I looked for a crystal among 15 crystals that contain cobalt whose maximum zone-centre phonon frequency without LO shift is 351.06 cm⁻¹ to within 5.00 cm⁻¹, computing one at a time with SevenNet-l3i5 in SevenNet.

For all candidates the mean atomic mass is known already:

```
candidate,structure,mean atomic mass (u)
TiCo4Mo,P-6m2,63.3
CoPt2Si6,P-3m1,68.6
CoNiPt2Si8,R3m,61.0
TiAlCo,half-Heusler,44.6
CoNiPt2Si4,Pm,77.5
AlCoNiRe,P4mm,82.7
Zr4CoPt3Si4,Pm,93.5
Co6Cu,Cmcm,59.6
Fe3Co10Pd,P3m1,61.7
CoNi2Pt,Pmmm,92.8
La2TiCoS6,Fm-3m,57.7
Al8Co6CuPt,Pmmm,51.8
Co5NiRu,Cm,64.9
Sc2NbCoO6,C2/m,33.8
CoPdBiAs,Pmm2,112.3
```

For crystals that contain cobalt, previous calculations show mean atomic mass and maximum zone-centre phonon frequency without LO shift mostly moving in opposite directions: a higher mean atomic mass, a lower maximum zone-centre phonon frequency without LO shift. The choice follows from that.

The first candidate is TiCo4Mo, with a maximum zone-centre phonon frequency without LO shift of 388.98 cm⁻¹. Above the target. A higher mean atomic mass is tried with CoPt2Si6 (68.6 u), which gives 386.98 cm⁻¹. Since the value is too high, the next candidate is CoNiPt2Si4, whose mean atomic mass is higher (77.5 u). Result: 361.15 cm⁻¹. Linear estimate: the target sits at a mean atomic mass near 81.0 u. Of the remaining candidates, AlCoNiRe (82.7 u) is closest, giving 355.75 cm⁻¹. It matches 351.06 cm⁻¹, which ends the search after four runs.